## A crystal with a prescribed formation energy from among crystals of the Cu3Au type

Among 8 crystals of the Cu3Au type, I looked for one with a formation energy of −0.39 eV/atom within 0.02 eV/atom, calculating the formation energy with revPBE in SIESTA 5.4.2 for one candidate at a time.

The following table gives the previously calculated mean nearest-neighbour distance for each candidate.

```
candidate  mean nearest-neighbour distance (Å)
CaSn3                                   3.4294
Pd3Ir                                   2.7811
Al3In                                   3.0149
LaPb3                                   3.5797
PdIr3                                   2.7548
CaBi3                                   3.5920
Sr3Ca                                   4.0976
CaTl3                                   3.5255
```

Among crystals of the Cu3Au type, a larger mean nearest-neighbour distance has in earlier calculations mostly gone together with a lower formation energy, and I relied on this to choose the next candidate.

1. I began with CaSn3 and found a formation energy of −0.36 eV/atom.
2. That is too high. Moving to a larger mean nearest-neighbour distance, I calculated CaTl3, whose mean nearest-neighbour distance is 3.5255 Å, and found −0.22 eV/atom.
3. The result for CaTl3 moved away from the target, contrary to the rule of thumb, so the mean nearest-neighbour distance is evidently not all that matters. I continued the search nonetheless. Since the result is above the target, the next candidate was CaBi3, with a larger mean nearest-neighbour distance of 3.5920 Å. This gave −0.39 eV/atom.

This agrees with −0.39 eV/atom within the tolerance, so no further candidates needed to be examined.